### Density of Mg2In3Cd3 (P1) as a function of share of Mg replaced by Zn

At what share of Mg replaced by Zn is the density of Mg2In3Cd3 (P1) equal to 7.1 g/cm³, within 0.1 g/cm³? PBEsol calculations in the unnamed code give the answer. Runs are possible only at the following settings: 0, 25, 50, 75 and 100 %.

Starting at 75 % gives 7.6 g/cm³. Too high. One point gives no direction, so the next run is at 50 %, with 7.4 g/cm³.

Right direction, too short a step. The next run goes on to 25 % and gives 7.1 g/cm³. The result lies within the tolerance, so no further run is needed.